It is to be determined at which pressure the mean nearest-neighbour distance of IrMoSiGe (Pmm2) is 2.588 Å, with a tolerance of 0.001 Å. PBE calculations in CP2K 2026.2 are used for this. Calculations can be carried out only at the following settings: 0, 3, 6 and 9 GPa.

A first run was made at 0 GPa, giving 2.617 Å. It is known that pressure usually brings the atoms closer together. As the current value is too high, 3 GPa is chosen for the next run, and a value of 2.606 Å is obtained.

The linear estimate based on the last two runs is about 7.9 GPa. Since 9 GPa is the nearest available setting, it was chosen, giving 2.587 Å. As the target is reached within the tolerance, the search is stopped. Three runs were made in all.